**Thickness of a film with (110) faces as a control on the ionisation energy of GaAlSb2 (I-42d)**

The aim is to find the thickness of a film with (110) faces at which GaAlSb2 (I-42d) attains an ionisation energy of 4.851 eV, to within 0.007 eV. Calculations with MS0 in VASP provide the answer. A prior relaxation with HSE06 supplies the crystal structures for these calculations. Runs are available at 4.3, 8.7, 13 and 17.4 Å and at no other settings.

A first run at 8.7 Å returns 4.915 eV. We need a second point to find the direction, as the result is too high. At 17.4 Å, the calculation yields 4.853 eV. This is within the tolerance of the target value, so the search ends.